Search over 15 crystals that contain sulfur. Target volume per atom: 23.613 Å³ within 0.300 Å³. Each candidate is a separate r2SCAN calculation in the unnamed plane-wave code. Known mean atomic mass of each candidate:

```
candidate,mean atomic mass (u)
Ca6Ge2SO (C2/m),43.4
Cd6Te3Se2S (P3m1),103.9
TaNbW2S8 (Pm),74.8
ZnCuS2 (P3m1),48.3
ZrSO (P2_13),46.4
TaAgS3 (R3c),77.0
SnPb3S4 (Cmmm),108.6
NaW2S4 (P2/m),74.1
Al2CuAsS2 (I-4m2),42.8
TaNb3S8 (Cmmm),59.7
Cd3SnTe2S2 (P4/mmm),96.9
Ag3SbS3 (R3c),77.4
Zn2TeS (P3m1),72.6
Sc2B2S5O (C2),28.8
Ba2Ti2S5O (I4/mmm),54.7
```

For crystals that contain sulfur, earlier results link mean atomic mass and volume per atom. A higher mean atomic mass mostly means a larger volume per atom. The next candidate is chosen on that basis.

Candidate 1 is Ag3SbS3. The calculated volume per atom is 22.792 Å³. That is too low. Next comes a crystal with a higher mean atomic mass: Cd6Te3Se2S, at 103.9 u. It gives 31.355 Å³. The value is too high, so the search moves to a lower mean atomic mass. Cd3SnTe2S2 has 96.9 u, and its result is 25.477 Å³. End of search. The mean atomic mass of the wanted crystal should be between 77.4 u and 96.9 u. That estimate rests on the results and on the search rule. No untried candidate falls in this range. The closest result came from Ag3SbS3: 22.792 Å³. Total: three runs.